Finding the biaxial strain in the (001) plane for a target volume per atom in NbBi (I4_1md)

The workflow varies the biaxial strain in the (001) plane for NbBi (I4_1md). It stops when the calculated volume per atom is within 0.030 Å³ of 23.461 Å³. All runs use PBE in VASP 6.6.1. Runs are possible only at the following settings: -1.6, -0.8, 0, +0.8 and +1.6 %.

Run one uses 0 %. It yields 23.273 Å³.

The current value is too low. It is known that stretching a crystal usually gives it more volume. The search therefore moves to +1.6 %, which gives 23.628 Å³.

Fitting a straight line to the last two runs gives an estimate of +0.85 %. The run is made at +0.8 %, the nearest available setting. The result is 23.444 Å³.

The result is close enough to the target. The search finishes after three runs.